## Tuning the volume per atom of PbO2 (rutile) by share of Pb replaced by Sn

Which share of Pb replaced by Sn gives PbO2 (rutile) a volume per atom of 13.7 Å³, within 0.1 Å³? Runs with PBEsol in Quantum ESPRESSO 7.5 are used to find it. Runs are available only at 0, 25, 75 and 100 %.

Run one is at 100 % and gives 12.2 Å³. The starting setting was the most extreme one available. Its value fell short of the target. Settings on the far side do not exist, so the search moved the other way. With 25 %, the value is 13.6 Å³. This value lies close enough to the target of 13.7 Å³. The search is complete.